This page records a search for the biaxial strain in the (001) plane that brings the volume per atom of InAg (P4/mmm) to 19.19 Å³ (tolerance 0.05 Å³), using LDA as implemented in VASP 6.6.1. Calculations are available only at 0, +1.2, +2.4 and +3.6 %.

A first calculation at +1.2 % gives a value of 19.29 Å³. So far the value is too high. It is known that stretching a crystal usually gives it more volume. The search therefore continues with 0 %, and the result is 19.06 Å³. The target of 19.19 Å³ lies between the results for 0 % and +1.2 %, which are neighbouring settings, but neither result falls within the tolerance. The closer of the two is +1.2 %, with 19.29 Å³. Linear interpolation between the two results places the target at about +0.7 %.